The exercise asked which of 12 crystals of space group R3m had a maximum zone-centre phonon frequency without LO shift of 464.9 cm⁻¹, within 10.0 cm⁻¹. The maximum zone-centre phonon frequency without LO shift was calculated with RPBE in SIESTA, one candidate at a time.

We already had the mean atomic mass for all candidates, as shown in the table.

```json
[
  {"candidate": "ScGaO3", "mean atomic mass (u)": 33},
  {"candidate": "MgSnAs2", "mean atomic mass (u)": 73},
  {"candidate": "Mg4TeSe3", "mean atomic mass (u)": 58},
  {"candidate": "CsLaNF", "mean atomic mass (u)": 76},
  {"candidate": "Mg2Zn3Cd2Se7", "mean atomic mass (u)": 73},
  {"candidate": "ZnHgTeSe", "mean atomic mass (u)": 118},
  {"candidate": "Li3GaIn", "mean atomic mass (u)": 41},
  {"candidate": "CdPbTeSe", "mean atomic mass (u)": 132},
  {"candidate": "Si3Sn", "mean atomic mass (u)": 51},
  {"candidate": "ZnHgSeS", "mean atomic mass (u)": 94},
  {"candidate": "AlInAs2", "mean atomic mass (u)": 73},
  {"candidate": "AlInBi2", "mean atomic mass (u)": 140}
]
```

For crystals of space group R3m, earlier results indicated that a higher mean atomic mass mostly went with a lower maximum zone-centre phonon frequency without LO shift. We used this to choose among the candidates.

1. The search started with Mg4TeSe3. Its maximum zone-centre phonon frequency without LO shift was 316.1 cm⁻¹.
2. The value lay below the target, so the search moved to a lower mean atomic mass. For ScGaO3, with 33 u, the calculation gave 657.7 cm⁻¹.
3. According to a straight line through the two latest points, the target corresponded to a mean atomic mass near 47 u. We chose Si3Sn, whose mean atomic mass of 51 u came closest, and obtained 460.1 cm⁻¹.

This crystal met the target within the tolerance, and the search ended after three runs.